# Screening crystals of space group Imma that contain oxygen by minimum direct gap

This memo tracks a search through 9 crystals of space group Imma that contain oxygen for a minimum direct gap of 2.3 eV, within 0.1 eV. Each candidate is run separately with r2SCAN in VASP.

From earlier calculations, the candidates have the following values of volume per atom:

| candidate | volume per atom (Å³) |
|---|---|
| SrTiO3 | 11.978 |
| YAlO3 | 10.107 |
| BaHfSn2O7 | 13.349 |
| ScAlO3 | 9.490 |
| Sr3SiO | 25.700 |
| Cd2SnO4 | 14.136 |
| BaTi2SnO7 | 12.476 |
| WMoO6 | 14.081 |
| Ca3SiO | 20.888 |

The choice is guided by earlier results for crystals of space group Imma that contain oxygen, where a larger volume per atom usually came with a smaller minimum direct gap.

1. First up is BaTi2SnO7, with a minimum direct gap of 1.7 eV.
2. Since the value is too low, we try ScAlO3, which has a smaller volume per atom of 9.490 Å³. Result: 4.0 eV.
3. A straight line through the last two results puts the target at a volume per atom of about 11.697 Å³. Of the crystals left, SrTiO3 comes nearest, at 11.978 Å³, and it gives 2.3 eV.

Done. SrTiO3 gives 2.3 eV, close enough to 2.3 eV, and it took three runs.